The question: which of 12 crystals of four elements has a minimum direct gap of 1.15 eV, within 0.20 eV? The minimum direct gap is calculated with HSE06 in VASP, one candidate at a time. These calculations use structures that were relaxed with r2SCAN. For each candidate, the mean atomic mass is already known:

\begin{tabular}{lrr}
\hline
candidate & structure & mean atomic mass (u) \\
\hline
Al3GaIn2As6 & P3m1 & 69 \\
ZnHgTeS & Pmm2 & 106 \\
YSc6GaN8 & C2 & 34 \\
Al2GaIn2N5 & R3m & 42 \\
ZrSi2GeO8 & Pm & 29 \\
MgZn2CdS4 & Cm & 49 \\
LuNb2AlO8 & Cm & 43 \\
Cd2SiGeO6 & R3 & 42 \\
BaZn2AsP & P4mm & 75 \\
LuScTa2O8 & P2 & 59 \\
KMgScH6 & P-6m2 & 13 \\
Cd3Hg3Te5Se & P3m1 & 138 \\
\hline
\end{tabular}

We know something from earlier results. In crystals of four elements, the minimum direct gap is mostly smaller when the mean atomic mass is higher. The search uses this.

We calculate Al2GaIn2N5 first. Its minimum direct gap is 1.84 eV.

Too high. The next choice is LuScTa2O8, whose mean atomic mass is higher, at 59 u. Its result is 5.78 eV.

The rule of thumb does not hold for LuScTa2O8. Its result moved away from the target. Clearly, the mean atomic mass is not the only factor. We are above the target. We pick a crystal with a higher mean atomic mass. That is ZnHgTeS, with 106 u, and it gives 0.62 eV.

We are below the target. We pick a crystal with a lower mean atomic mass. That is BaZn2AsP, with 75 u, and it gives 0.71 eV.

Too low. The next choice is Al3GaIn2As6, whose mean atomic mass is lower, at 69 u. Its result is 1.10 eV.

This crystal is the one sought. The search took five runs.